Task: find the biaxial strain in the (001) plane that gives AgIO4 (I-42m) a band gap of 1.72 eV, within 0.01 eV. The answer comes from HSE06+D3(BJ) calculations done in VASP. The structures come from an earlier relaxation with PBE+D3(BJ). A run can be set up at -1, 0, +1 and +2 %, but not at any other setting.

A first run at 0 % gives 1.66 eV. The value is too low. With only one run the direction is unknown, so the next run is at +2 %. It gives 1.81 eV. By a linear estimate from the last two runs, the target lies at about +0.8 %. The next run uses the nearest setting, +1 %, and gives 1.73 eV. That lies within the tolerance around the target of 1.72 eV. The search stops here.

Below is a summary of all the runs, kept in the order in which they were done.

```
strain (%)  band gap (eV)
0                    1.66
2                    1.81
1                    1.73
```